For Ga3InP4 (R3m), the strain along [1-100] under uniaxial stress is sought at which the density comes to 4.130 g/cm³, with a tolerance of 0.005 g/cm³. Each run is a PET-OMat-S calculation in UPET 0.3.1. Calculations are available only at -2.4, -1.2, 0, +1.2 and +2.4 %.

The initial run is made at 0 % and gives 4.182 g/cm³.

It is known that stretching a crystal usually lowers its density. Given a result that is too high, the search continued with +2.4 %, which gave 4.128 g/cm³.

This meets the target 4.130 g/cm³ within the tolerance, and no further run is needed.

An interpolation between the calculated points puts exactly 4.130 g/cm³ at about +2.31 %.